### Target formation energy of PdSe2 (Pa-3): scan over share of Pd replaced by Pt

We searched for the share of Pd replaced by Pt that brought the formation energy of PdSe2 (Pa-3) to -0.24 eV/atom, within 0.01 eV/atom, using PBEsol calculations in the unnamed code. Calculations were possible only at 0, 25, 50, 75 and 100 %, so the search was restricted to these settings.

At 75 %, the first calculation gave -0.26 eV/atom. This came out too low, but one run alone did not show the direction, so a second run followed at 25 %, giving -0.29 eV/atom. That moved away from the target, and we turned to the other side with a run at 100 %, which gave -0.24 eV/atom. That result was close enough to -0.24 eV/atom, so the search stopped after three runs.

The following table records every run, in the sequence in which it was done.

```
share replaced (%)  formation energy (eV/atom)
75                                       -0.26
25                                       -0.29
100                                      -0.24
```